Which of 9 crystals of space group C2/m has a Young's modulus of 36 GPa, within 2 GPa? The Young's modulus is calculated for one candidate at a time with rev-vdW-DF2 in CP2K.

Earlier calculations provide the volume per atom for every candidate, as shown below.

```
candidate,volume per atom (Å³)
PtReS4,18.360
PtMoS4,18.576
CdPbS2,24.056
PtSnSe3S,23.220
GeSeS,21.850
PtMoSe4,21.599
InSe,27.264
PbSe,33.054
TiSnSe4,24.724
```

Among crystals of space group C2/m, a larger volume per atom has mostly gone with a lower Young's modulus in earlier results. The choice of candidates follows this rule. The first calculation, of PtSnSe3S, yields 60 GPa. To lower the result, InSe, with a larger volume per atom of 27.264 Å³, is calculated next: 36 GPa. This crystal is therefore the one sought, and the search ends.